**Screening crystals of three elements for a target effective hole mass**

Among 10 crystals of three elements, which one has an effective hole mass equal to 1.50 mₑ, to within 0.05 mₑ? We answer this by calculating the effective hole mass of candidates in turn, using r2SCAN in VASP 6.6.1.

Earlier calculations have provided the band gap for every candidate. These are collected in the following table.

```
candidate	band gap (eV)
HfSn3O8 (Pmmm)	2.357
ZrSiSe4 (I4_1/amd)	1.096
B5SbAs4 (R3m)	0.824
GaInAs2 (Amm2)	0.324
CdPb2Te3 (P-3m1)	0.342
Y3NbO7 (Cmmm)	3.170
Mg4Te3Se (I-42m)	2.866
Ga2In3P5 (I-4m2)	1.330
GaInN2 (Pmc2_1)	0.844
TlPbBr3 (cubic perovskite)	1.897
```

Previous results for crystals of three elements suggest that a larger band gap generally accompanies a larger effective hole mass. The choice of candidate is guided by this.

The first candidate is CdPb2Te3, whose effective hole mass comes out at 0.44 mₑ. The target has not been reached, and so the next choice is TlPbBr3, with a larger band gap (1.897 eV). This gives 0.16 mₑ. This result for TlPbBr3 runs against the rule of thumb, showing that other things besides the band gap matter. The search continues. To bring the value up, we move to Y3NbO7, whose band gap of 3.170 eV is larger. Its result is 1.53 mₑ. Y3NbO7 meets the target with 1.53 mₑ, after three runs.